Which of 13 crystals of space group I4_1/amd has a band gap of 0.98 eV, within 0.20 eV? The band gap is calculated for one candidate at a time with HSE06@PBE in GPAW. All calculations start from geometries previously relaxed with PBE.

For all candidates, the mean atomic mass is available in advance, as follows.

| candidate | mean atomic mass (u) |
|---|---|
| SnO2 | 50.24 |
| SrWO4 | 55.91 |
| HfS2 | 80.87 |
| YGaN2 | 46.66 |
| TaBiO4 | 75.65 |
| GaAlN2 | 31.18 |
| YBiO4 | 60.31 |
| HfSe2 | 112.14 |
| ZrSiO4 | 30.55 |
| HfSiO4 | 45.10 |
| MgWO4 | 45.36 |
| TlReS4 | 86.47 |
| LuAlN2 | 57.49 |

Among crystals of space group I4_1/amd, a higher mean atomic mass has in earlier results mostly gone together with a smaller band gap. The search makes use of this tendency.

The first result, for SrWO4, is 6.32 eV.

The value lies above the target. Moving to a higher mean atomic mass, the next choice is HfSe2 (mean atomic mass: 112.14 u), with the result 1.02 eV.

This is the crystal that was sought, and the search ends here.